Which of 12 crystals that contain dysprosium has a maximum atomic spin moment of 4.635 μB, within 0.010 μB? To answer this, we run PBE calculations in VASP 6.6.1, one candidate at a time. The following table shows the density of states near the Fermi level of the candidates, which earlier calculations provide.

```
candidate      structure  DOS within 0.2 eV of the Fermi level (states/eV per atom)
DyZn           CsCl type                                                       4.83
DyBi           CsCl type                                                       4.57
DyPdBi      half-Heusler                                                       2.67
Dy2TeO2           I4/mmm                                                       2.60
DyGa2             P6/mmm                                                       3.65
SrDyPbSbO6         F-43m                                                       0.66
BaSrDyNbO6         F-43m                                                       0.75
NaDyS2              R-3m                                                       1.18
BaSrDyTaO6         F-43m                                                       0.75
DyBi           rock salt                                                       3.72
BaSrDySbO6         F-43m                                                       0.66
SrDyCdSbO6         F-43m                                                       0.55
```

For crystals that contain dysprosium, earlier results link a higher density of states near the Fermi level to a smaller maximum atomic spin moment in most cases, and this guides the choice. We start with DyGa2, whose maximum atomic spin moment comes out at 4.610 μB. With the result below the target, we turn to a lower density of states near the Fermi level. The candidate DyPdBi has a density of states near the Fermi level of 2.67 states/eV per atom and gives 4.636 μB. This matches 4.635 μB within the tolerance, so the search ends here after two runs.